Goal: a minimum direct gap of 1.357 eV (tolerance 0.030 eV) among 8 crystals of space group P-6m2. Method: MS2 in GPAW, one candidate per run. Structural relaxation was done separately, with PBE+D3(BJ), before these runs. The candidates and their known mean atomic mass are as follows.

```
candidate  mean atomic mass (u)
WSeS                      98.29
W3MoS8                    75.33
WTeSe                    130.14
MoTeSe                   100.84
GaSe                      74.35
WMoSe4                    99.28
WMoTe2Se2                115.49
WMoO4                     57.30
```

I guide the choice by a trend seen in earlier results for crystals of space group P-6m2: those with a higher mean atomic mass mostly have a smaller minimum direct gap. Starting candidate: MoTeSe, result 0.608 eV. Since the value falls short of the target, I took WMoO4, whose mean atomic mass is lower at 57.30 u. The result was 1.358 eV. This crystal is the one I was looking for.